Which biaxial strain in the (0001) plane gives In4Se3S (P3m1) a minimum direct gap of 0.355 eV, to within 0.030 eV? We find out by calculating with PBE+D3(BJ) in VASP. Here the calculations cover -1.5, -0.75, 0, +0.75 and +1.5 % and no other settings.

Running first at 0 %, we get 0.472 eV.

That lands above the target. To see which way to go, we run a second time at +1.5 % and get 0.223 eV.

A straight line through the last two runs hits the target at about +0.70 %. The nearest setting we can use is +0.75 %, and it gives 0.345 eV.

That falls inside the tolerance around the target, and we are done after three runs.